Which of 10 crystals of two elements has an effective electron mass of 0.509 mₑ, within 0.010 mₑ? To find out, the effective electron mass is calculated with PBEsol in FLEUR MaX-R8.1 for one candidate at a time. Geometries were taken from an earlier relaxation with PBE. As a starting point, the minimum direct gap of each candidate is taken from earlier calculations and shown in the table.

```
candidate     structure  minimum direct gap (eV)
PbS           rock salt                     0.39
Li2Se      antifluorite                     3.24
GaP            wurtzite                     1.20
RbBr          rock salt                     4.06
AlH3               R-3c                     2.11
Li2S       antifluorite                     4.09
Li2O       antifluorite                     5.12
AlN         zinc blende                     3.92
Li2Te      antifluorite                     3.01
NaO                Immm                     2.04
```

Among crystals of two elements, a larger minimum direct gap has mostly gone together with a larger effective electron mass in earlier results, and the search makes use of this.

1. The search starts with Li2S. Its effective electron mass is 0.398 mₑ.
2. Since the value falls short of the target, the search moves to Li2O, whose minimum direct gap of 5.12 eV is larger. Its result is 0.514 mₑ.

With this result inside the tolerance, the search among the crystals stops here.